**Which of the crystals of space group P4/mmm meets a set basal-plane Drude plasma energy**

Target: a basal-plane Drude plasma energy of 6.8 eV, within 0.1 eV, from a pool of 9 crystals of space group P4/mmm. Each run covers one candidate, using r2SCAN in the unnamed code. The table below lists the volume per atom for each candidate, as known from earlier calculations.

| candidate | volume per atom (Å³) |
|---|---|
| Al3RhIr2 | 13.3 |
| TaAu | 17.3 |
| Al3Ni2Rh | 12.3 |
| AuPd | 16.3 |
| TaRh | 15.6 |
| TaIr | 15.8 |
| Al3Cu2Rh | 13.0 |
| Al3RhRu2 | 13.2 |
| TaPt | 16.1 |

Among crystals of space group P4/mmm, a larger volume per atom has mostly gone with a higher basal-plane Drude plasma energy in earlier results, and the search uses this as a guide.

We start with TaIr, which gives 7.6 eV. With the result too high, we turn to TaRh, which has a smaller volume per atom (15.6 Å³). Result: 7.4 eV. The value lies above the target. Next is Al3RhRu2, whose volume per atom of 13.2 Å³ is smaller, and it gives 6.8 eV. That matches the target of 6.8 eV, and the search among crystals stops here.